We want to know at which pressure the lattice parameter c of Si4Ge5Pb2C (P3m1) comes to 24.4390 Å, allowing 0.0300 Å either way. LDA calculations in CP2K will tell us. The available runs cover 0, 1.5, 3 and 4.5 GPa, and no other settings.

We start at 0 GPa and get 24.6542 Å. The current value is too high. We know that pressure usually shortens the lattice parameters. That points to 1.5 GPa as the next setting, and it gives 24.4358 Å. The target is reached at 1.5 GPa, with 24.4358 Å. In total, two runs were made.